Finding the share of Nb replaced by Ta that gives NbN (I4_1md) a target longitudinal speed of sound

Runs with PBE in the unnamed code are used to find the share of Nb replaced by Ta at which the longitudinal speed of sound of NbN (I4_1md) equals 8.8 km/s within 0.1 km/s. Calculations are available only at the following settings: 0, 25, 50, 75 and 100 %.

At 25 %, the result is 8.1 km/s. The result falls short of the target. A second run at 50 %, needed to find the direction, yields 7.5 km/s. The direction was wrong. Going to the other side, to 0 %, gives 8.8 km/s. That falls within the tolerance, which ends the search. It took three runs in total.